### Selecting from films that contain germanium by band gap

The task is to find, among 15 films that contain germanium, a crystal whose band gap is 1.57 eV, to within 0.10 eV. Each candidate is calculated in turn with r2SCAN in the unnamed code. Each candidate's mean nearest-neighbour distance has been calculated before, and the values are summarised below.

```
candidate          crystal structure                     film  mean nearest-neighbour distance (Å)
LuNi2Ge2(100)                 I4/mmm                    4.0 Å                                 2.36
GeSn3C2(11-20)                  P3m1                    3.8 Å                                 2.16
ZrGeO4(010)                     Cmmm                   16.7 Å                                 1.93
GeO2(10-11)                   P3_121                   13.8 Å                                 1.71
Cd2Ge2As3N(110)                    –    8 Å, N at the surface                                 2.21
TiPtGe(110)             half-Heusler                    6.3 Å                                 2.52
PdPtGe2(100)                  Pmn2_1                    5.5 Å                                 2.46
AuGe2Sn2(010)                      –  12 Å, Ge at the surface                                 2.75
WSiGe(100)                      I4mm                    4.9 Å                                 2.50
TiGe2(100)                      Fddd                   11.2 Å                                 2.54
Ti2GeSnO8(010)                  Immm                    9.8 Å                                 1.90
Sc2GeTe3Se(010)                 Imm2                    5.8 Å                                 2.70
K2Ge2Pb2O7(10-10)                P-3                   15.0 Å                                 1.96
SiGeO4(100)                     Cmmm                    9.2 Å                                 1.76
GeN2(110)                       Pa-3                    9.9 Å                                 1.59
```

In earlier results for films that contain germanium, the mean nearest-neighbour distance and the band gap have mostly moved in opposite directions, so that a larger mean nearest-neighbour distance usually means a smaller band gap. We follow this pattern when choosing the next candidate.

The first candidate is GeSn3C2(11-20), with a band gap of 0.82 eV.

Below the target: a smaller mean nearest-neighbour distance is needed, and ZrGeO4(010), at 1.93 Å, gives 1.57 eV.

This matches the target within the tolerance, so this crystal is the one we were looking for.